How the transverse strain of Al3AsP2 (P3m1) depends on strain along [0001] under uniaxial stress

At what strain along [0001] under uniaxial stress does the transverse strain of Al3AsP2 (P3m1) come to 0.210 %, to within 0.020 %? I looked for it with PBE, run in GPAW. The settings available to me are -1, -0.5, +0.5 and +1 %, and nothing in between.

I started at -0.5 %. That gives 0.103 %. Right now the value is too low. Since a crystal that is stretched in one direction usually shrinks across it, I moved to -1 %. The value there is 0.207 %. That is within the tolerance, so the search stops here.